Transverse strain of Si3Ge3SnC (Amm2) as a function of strain along [010] under uniaxial stress

For Si3Ge3SnC (Amm2), we look for the strain along [010] under uniaxial stress at which the transverse strain equals -0.829 % within a tolerance of 0.080 %. The answer is found by running PBE calculations in CP2K at several settings. Because runs are possible only at -2, -1, +1 and +2 %, any setting outside this list lies beyond what the data set can address.

A first calculation at -1 % returns 0.376 %.

The result up to here was too high. Given that a crystal that is stretched in one direction usually shrinks across it, the appropriate next setting was +2 %, and it gave -0.817 %.

This is within the tolerance of the target, so the search ended here after two runs.